Search among 12 crystals of space group Cm for a band gap of 1.06 eV, within 0.10 eV. Each candidate is calculated separately with HSE06@PBE, using GPAW. Before these calculations, the structures were relaxed with PBEsol.

The table below gives the known mean atomic mass of each candidate.

\begin{tabular}{lr}
\hline
candidate & mean atomic mass (u) \\
\hline
YAl2InN4 & 39 \\
Mg4CdO5 & 29 \\
Hg3PbTe2Se2 & 153 \\
Al3Ga3InN7 & 36 \\
TaNb3N4O4 & 48 \\
Al6SbAs3P2 & 48 \\
In2Cd3GeO8 & 55 \\
Al5GaSb6 & 78 \\
WSnO5 & 55 \\
YAl3In2N6 & 40 \\
Al2GaB2N5 & 22 \\
Al3Ga2InSb6 & 89 \\
\hline
\end{tabular}

Among crystals of space group Cm, a higher mean atomic mass has mostly gone with a smaller band gap in earlier results. The search uses this as a guide.

1. YAl3In2N6 is calculated first and gives 2.60 eV.
2. Too high. Next is a crystal with a higher mean atomic mass, namely Al3Ga2InSb6 (89 u), which gives 1.03 eV.

This crystal meets the target 1.06 eV within the tolerance, so it is the one sought. The search ends after two runs.